Choosing the pressure for a target volume per atom in InP (zinc blende)

Our goal here: a volume per atom of 25.3 Å³ for InP (zinc blende), within 0.1 Å³, by choosing the right pressure. All runs are done with PBEsol in Quantum ESPRESSO. You can pick from 0, 2, 4 and 8 GPa, and no other settings are possible for the runs.

Starting at 2 GPa, we obtain 24.6 Å³. A value that is too low has to be corrected, and because pressure lowers the volume per atom, the correction means going to 0 GPa. That run gives 25.3 Å³. This value is close enough to the target, and we stop after two runs.